Among 17 crystals of space group P4/mmm that contain silicon, a crystal with a density of 6.798 g/cm³ (tolerance 0.200 g/cm³) is sought. Candidates are calculated one after the other with PBE using GPAW.

Each candidate is listed with its mean atomic mass, which is known beforehand.

```
candidate	mean atomic mass (u)
NbVSiC	46
TaNbSi2	83
ZrTaSiC	78
CoNiSi2Ge2	53
Ni2HgSi	87
CoPdSi4	46
ZrHfSi2	81
TiIrSi2	74
TiPdSi2	53
Ba2VSiO6	45
CoNiSi2	43
Ti2SiGe	49
HfTaSiC	100
TiTaSiC	67
FeSi2	37
ZrRuSi2	62
NbWSi4	65
```

For crystals of space group P4/mmm that contain silicon, a higher density has mostly been found together with a higher mean atomic mass in earlier results, and candidates are chosen on this basis.

The search is begun with Ti2SiGe, for which 5.344 g/cm³ is obtained.

Too low a value calls for a higher mean atomic mass, and NbWSi4, with 65 u, is calculated next, yielding 7.568 g/cm³.

A straight line through the last two results puts the target at a mean atomic mass of about 59 u. Of the candidates left, ZrRuSi2 comes nearest, at 62 u. It gives 6.754 g/cm³.

The target, 6.798 g/cm³, is met by this crystal, which is therefore the one sought.